# Search for the biaxial strain in the (10-10) plane that yields a target band gap in Si3N4 (P31c)

The biaxial strain in the (10-10) plane at which the band gap of Si3N4 (P31c) reaches 4.541 eV, within 0.020 eV, is determined from PBE+D3(BJ) calculations performed with SIESTA. The crystal structures had been relaxed beforehand with PBE. The accessible settings were limited to -2.4, -1.6, -0.8 and 0 %, and no intermediate values were considered.

An initial run at −2.4 % yields 4.303 eV.

The value from the first run at an extreme setting was found to be too low, which left settings on one side only. −0.8 % was taken next and gave 4.497 eV.

The previous step brought the value closer to the target without reaching it. Continuing to 0 % gives 4.579 eV.

No setting meets the tolerance. The neighbouring settings −0.8 % and 0 % give results either side of the target of 4.541 eV, but neither lies close enough. The nearer is 0 %, with 4.579 eV, and a straight line between the two results reaches 4.541 eV at about −0.37 %.